The task is to find the biaxial strain in the (001) plane that gives Cs2CuF6 (Fm-3m) a mean nearest-neighbour distance of 2.133 Å. The result may differ from the target by 0.002 Å. Each run uses PW91 in SIESTA 5.4.2. We can run calculations at the following settings only: -4.5, -3, -1.5 and 0 %.

We begin with a run at 0 %. This gives 2.167 Å. The last value was too high. It is known that stretching a crystal usually moves its atoms apart. We therefore try −3 %. With this setting the result is 2.144 Å. A straight line through the last two runs reaches the target at about −4.4 %. The nearest available setting is −4.5 %. It gives 2.134 Å. That meets the target of 2.133 Å. No further runs are needed.